### La2SO2 (P-3m1): setting the minimum direct gap by strain along [0001] under uniaxial stress

We want to know at what strain along [0001] under uniaxial stress the minimum direct gap of La2SO2 (P-3m1) comes to 3.318 eV, give or take 0.020 eV. To find out, we run PBEsol in VASP. The settings we are able to run are -2.4, -1.2, 0, +1.2 and +2.4 %, and no others.

We start at 0 % and get 3.170 eV. We are below the target and do not yet know which way to go, so we also run at +1.2 %. That gives 3.085 eV. Fitting a straight line to the last two points gives about −2.1 %. The closest setting we can use is −2.4 %, with a result of 3.332 eV. The result lies within the tolerance, which completes the search.